Strain along [100] under uniaxial stress required for a given transverse strain of Ge3SnS4 (Pm)

At which strain along [100] under uniaxial stress does the transverse strain of Ge3SnS4 (Pm) equal 0.14 %, within 0.03 %? PET-OMAD-S calculations in UPET are used to answer this. Runs are available at -1, -0.5, +0.5 and +1 % and at no intermediate or further settings.

The first calculation is done at +0.5 % and gives -0.13 %.

So far the result is too low. From physics, a crystal that is stretched in one direction usually shrinks across it. Accordingly, -0.5 % was run next, and it gave 0.14 %. This meets the target within the tolerance. The search stops here, with two runs made in total.